From a set of 11 sheets that contain sulfur, a crystal with an electron affinity of 5.498 eV, allowing a deviation of 0.060 eV, is to be found. Each candidate is calculated individually in VASP at the r2SCAN level. Relaxed structures from r2SCAN+D3(BJ) served as input for the calculations reported here.

The following table lists the band gap of every candidate, as known from earlier calculations.

| candidate | form | band gap (eV) |
|---|---|---|
| Ga2SeS | single layer | 2.7 |
| HfTiSe2S2 | single layer | 0.2 |
| WS3 | 2 layers | 1.2 |
| HfS3 | 3 layers | 1.4 |
| WMoSe2S2 | single layer | 1.6 |
| Hf3SeS5 | 2 layers | 1.4 |
| Pd3P2S8 | 2 layers | 1.9 |
| PtSeS | 2 layers | 0.9 |
| TiSn2S6 | 2 layers | 0.8 |
| SnSeS | single layer | 1.3 |
| TiZnAs2S8 | 2 layers | 0.6 |

Among sheets that contain sulfur, earlier results show that the electron affinity is mostly smaller where the band gap is larger. The candidates are chosen with this in mind.

For SnSeS, the first candidate, the calculated electron affinity is 5.186 eV. This result is below the target, so a crystal with a smaller band gap is taken next: PtSeS, whose band gap is 0.9 eV. It gives 4.673 eV. The calculation of PtSeS does not follow the rule of thumb, as the result moved away from the target. Other factors besides the band gap are thus involved, and the search continues. A smaller band gap is sought in the next candidate because the last result lies below the target. This leads to HfTiSe2S2, with 0.2 eV, which gives 5.588 eV. From the last two results, a linear estimate points to a band gap of roughly 0.3 eV. Among those left, TiZnAs2S8 is closest with 0.6 eV. It returns 5.540 eV. This crystal is therefore accepted as the one looked for, and the search is concluded.